At which strain along [0001] under uniaxial stress does the volume per atom of Bi2TeSe2 (R-3m) come to 31.5 Å³, within 0.1 Å³? We answer this with HSE06+D3 runs in VASP. We can run the calculations only at 0, +1.2, +2.4 and +3.6 %.

We start at 0 % and get 30.9 Å³.
The value so far is too low. Since stretching a crystal usually gives it more volume, the next run moves to +1.2 %, which gives 31.2 Å³.
We fit a straight line to the last two runs, which hits the target near +2.4 %. The run at +2.4 %, closest to that, gives 31.5 Å³.
The value is close enough to 31.5 Å³, so the search closes after three runs.

All runs so far appear here in order:

```
strain (%)  volume per atom (Å³)
0                           30.9
1.2                         31.2
2.4                         31.5
```